We look among 13 crystals of two elements for a density of 7.1 g/cm³ within 0.4 g/cm³, calculating one candidate after another with PBE in the unnamed plane-wave code. The table gives the known mean atomic mass for every candidate.

```
candidate,structure,mean atomic mass (u)
TaBi,rock salt,195
Sn3S,Cu3Au type,97
EuS2,fluorite,72
Ga3As,I4/mmm,71
SiB2,P4/mmm,17
Na2Ga,I4_1/amd,39
MnO,wurtzite,35
SbSe5,P-3m1,86
BAs,P4_12_12,43
LiF,I4cm,13
Ta4Al,Fmmm,150
Bi2Br3,R-3c,132
Li2H,P-3m1,5
```

Among crystals of two elements, a higher mean atomic mass has mostly gone with a higher density in earlier results, and the choice follows this. First: Li2H, giving 0.7 g/cm³. Too low. Next is SbSe5, whose mean atomic mass is higher (86 u). Result: 5.1 g/cm³. The last two results, joined by a straight line, point to a mean atomic mass near 123 u. Bi2Br3, at 132 u, comes nearest and gives 6.4 g/cm³. A straight line through the last two results puts the target at a mean atomic mass of about 157 u. Nearest among those left is Ta4Al (150 u), which gives 14.0 g/cm³. The search closes without a find. Between 132 u and 150 u, where the results and the guiding rule put the mean atomic mass of the wanted crystal, there is no untried candidate. Of all results, the one for Bi2Br3 came closest, at 6.4 g/cm³.